# Search among crystals of space group Pm that contain sulfur for a crystal with a prescribed Young's modulus

To find a crystal among 9 crystals of space group Pm that contain sulfur with a Young's modulus of 71.41 GPa (within 1.00 GPa), candidates were calculated one after another at the PET-OMAD-S level using UPET.

Earlier calculations provide the volume per atom for every candidate, as summarized below.

```
candidate      volume per atom (Å³)
Ag6AsPS8                     21.178
Zn8TeSe3S4                   21.393
Li4Cd2GeSnS8                 21.607
Cd10Te8SeS                   32.586
Zn4Cd4TeSe3S4                24.110
ZnCd7TeSe3S4                 26.323
Cu6SbAsS8                    18.326
Cd4Te2SeS                    30.172
Zn3PbTeSe2S                  26.114
```

The choice among the candidates is guided by earlier results for crystals of space group Pm that contain sulfur, in which a larger volume per atom mostly came with a lower Young's modulus.

We began with ZnCd7TeSe3S4, whose Young's modulus comes out as 44.82 GPa. With the result below the target, we turned to Cu6SbAsS8, whose volume per atom of 18.326 Å³ is smaller, and found 71.63 GPa. This crystal is therefore the one that was looked for, and the search ends after two runs.